The minimum direct gap of crystals of space group Cm and the choice of a suitable crystal

Using r2SCAN in GPAW, the minimum direct gap is calculated for one candidate after another, in order to find which of 9 crystals of space group Cm reaches 0.327 eV within 0.070 eV. The crystal structures had been relaxed with PBEsol before these calculations. For each candidate, the already known mean atomic mass is listed below.

```
candidate    mean atomic mass (u)
Al2Ga3AsP4                     46
AlGa7Sb3As5                    78
RbPTeH2O3                      37
CsGeI2Br                      108
Ga5InN6                        46
Al7SbAs2P4                     42
In7SbAs2P4                     86
Ga7SbAs2P4                     63
AlGa4InN6                      42
```

Among crystals of space group Cm, the minimum direct gap has in earlier results mostly fallen as the mean atomic mass rises, and the search is guided accordingly. The first crystal calculated is Al7SbAs2P4, with a result of 1.014 eV. Since the value is too high, a candidate with a higher mean atomic mass is chosen, namely Ga7SbAs2P4 (63 u). The calculation gives 1.223 eV. The result for Ga7SbAs2P4 moved away from the target, contrary to the rule of thumb. The mean atomic mass is therefore not all that determines the result. The search continues. To lower the result, the search moves to a higher mean atomic mass: In7SbAs2P4, with 86 u, gives 0.329 eV. The result matches the target of 0.327 eV within the tolerance, so this crystal is the one looked for, found after three runs.